**Finding the pressure that gives Cd3Ni4Ge3 (P2/m) the wanted mean nearest-neighbour distance**

The question for Cd3Ni4Ge3 (P2/m) is at which pressure its mean nearest-neighbour distance reaches 2.390 Å, within 0.004 Å. I am answering it with PBEsol calculations in VASP 6.6.1. For this question I am limited to the settings 0, 5, 10, 15 and 20 GPa, and I cannot place runs between them.

I started at 0 GPa, which gives 2.436 Å. The value so far was too high. Since pressure usually brings the atoms closer together, I moved to 5 GPa, on the side this points to, and obtained 2.410 Å. The linear estimate from the last two runs is about 8.8 GPa. At 10 GPa, the nearest setting I can use, the result is 2.388 Å. That is close enough to the target of 2.390 Å, and the search ends here.

The runs described in this report are summarised below in the order they were made.

```
pressure (GPa),mean nearest-neighbour distance (Å)
0,2.436
5,2.410
10,2.388
```